# Setting the lattice parameter a of Na2MgC2O6 (R-3) through the pressure

The lattice parameter a of Na2MgC2O6 (R-3) is to be brought to 4.91 Å, within 0.01 Å. The required pressure is found by runs with PBE, done in the unnamed code. Only the settings 0, 2.5, 5 and 7.5 GPa are available for runs.

A first run at 0 GPa gives 4.99 Å.
The present value is too high. The side to search is set by a known relation: pressure usually shortens the lattice parameters. Accordingly 5 GPa is used. It yields 4.91 Å.
The result is close enough to 4.91 Å, and the search is complete.